A value of the biaxial strain in the (100) plane is looked for at which the mean nearest-neighbour distance of AlIn2N3 (Cmc2_1) lies within 0.0008 Å of 1.9822 Å. The calculations are done in UPET 0.3.1 with PET-OMat-S. It should be kept in mind that runs are possible at -2.4, -1.6, -0.8 and 0 % and at no other settings.

The search is started at 0 %, where 1.9985 Å is obtained. A value that is too high has been obtained. As stretching a crystal usually moves its atoms apart, the next run is made at -0.8 %. This run yields 1.9934 Å. The next setting is found with a straight line through the last two runs, which meets the target at about -2.56 %. At -2.4 %, the nearest setting available, a value of 1.9822 Å is obtained. The result is close enough to the target, 1.9822 Å, and no further runs are needed. In total, three runs were made.